### Exercise: adjusting the strain along [010] under uniaxial stress to set the volume per atom of SiGeN2O (Cm)

At what strain along [010] under uniaxial stress does the volume per atom of SiGeN2O (Cm) reach 12.98 Å³, to within 0.02 Å³? We answer this with calculations using PBE in GPAW. Calculations are possible at -3, -1.5, 0, +1.5 and +3 %, but not at any setting in between.

The first calculation is made at 0 % and gives 13.20 Å³. At this stage the value is too high. We know that stretching a crystal usually gives it more volume, so we move to −1.5 % and obtain 13.10 Å³.

From a straight line through the two most recent points, the target lies near −3.3 %. At −3 %, the nearest available setting, the result is 12.97 Å³. The target of 12.98 Å³ is met within the tolerance, and the search ends here.